### Tuning the density of Mn2CoIr (C2/m) by pressure

At what pressure is the density of Mn2CoIr (C2/m) equal to 13.512 g/cm³, within 0.020 g/cm³? PBEsol calculations in GPAW give the answer. The search is limited to 0, 2.5, 5 and 7.5 GPa, as runs at other settings are not possible.

Starting at 0 GPa gives 13.205 g/cm³. The current value is too low. It is known that pressure raises the density. This points to 2.5 GPa, and the run there gives 13.317 g/cm³. A linear estimate from the last two runs puts the target near 6.9 GPa. The closest setting, 7.5 GPa, gives 13.510 g/cm³. This meets the target of 13.512 g/cm³ within the tolerance, and the search ends after three runs.